To find the strain along [010] under uniaxial stress at which the density of Hf3NbS8 (P2/m) comes to 5.884 g/cm³, give or take 0.009 g/cm³, I did a series of PBE+D3(BJ) runs in VASP. Runs are possible at -1.5, 0, +1.5 and +3 % and at no other settings.

Starting at +3 %, I get 5.828 g/cm³. The result so far is too low. Since stretching a crystal usually lowers its density, I moved to 0 %, which gives 5.941 g/cm³. A straight line through the last two runs reaches the target at about +1.5 %. The nearest setting available is +1.5 %, which gives 5.882 g/cm³. That is within the tolerance, so the search ends here.